The target was a minimum direct gap of 3.369 eV, with a tolerance of 0.200 eV, and the candidates were 9 crystals of four elements. Each run used HSE06 in VASP 6.6.1 and covered a single candidate. All crystal structures had been relaxed beforehand with PBE. The table below listed the candidates with their mean atomic mass, which was known before the search began.

| candidate | mean atomic mass (u) |
|---|---|
| Cs2Pb2I3Cl3 (P-4m2) | 116.73 |
| ScTaSi2O8 (I-4m2) | 34.17 |
| Cd4Hg2Te5S (P3m1) | 126.74 |
| LuScTa2O8 (Imm2) | 59.15 |
| Zn2PbAsP (P4mm) | 88.77 |
| Zr2HfTiO8 (P-42m) | 44.73 |
| LuGa2InO6 (Cm) | 52.52 |
| LuScAl2O6 (P-3m1) | 36.99 |
| La2SbClF2 (P4mm) | 78.84 |

The choice was guided by earlier results for crystals of four elements: among them, a higher mean atomic mass mostly came with a smaller minimum direct gap.

Starting with Cs2Pb2I3Cl3, we found a minimum direct gap of 2.599 eV.

The last value fell short of the target, so Zn2PbAsP, with its lower mean atomic mass of 88.77 u, was calculated next, giving 1.175 eV.

For Zn2PbAsP, the result went the wrong way despite the rule of thumb. Clearly mean atomic mass was not all that mattered, and the search continued. Since the value was below the target, the search moved to a lower mean atomic mass with LuGa2InO6, at 52.52 u, which gave 3.494 eV.

With the value inside the tolerance around the target of 3.369 eV, this crystal was the answer, found after three runs.